Calculations with MACE-MPA-0 in MACE 0.3.16 are used to find the pressure at which the lattice parameter a of ZrWMo2N4 (P2/m) comes to 5.025 Å, within 0.001 Å. For this question the available settings are 0, 1.5, 3 and 4.5 GPa. No other values can be computed.

The search starts at 0 GPa, with a result of 5.051 Å. It is known that pressure usually shortens the lattice parameters. As the value obtained so far is too high, the search moves to 3 GPa, and the result there is 5.034 Å.

A straight line through the last two runs reaches the target at about 4.6 GPa. The nearest available setting is 4.5 GPa, which gives 5.025 Å. The result lies within the tolerance, and the search stops here.

The runs described so far are gathered below, listed in the order in which they were performed.

| pressure (GPa) | a (Å) |
|---|---|
| 0 | 5.051 |
| 3 | 5.034 |
| 4.5 | 5.025 |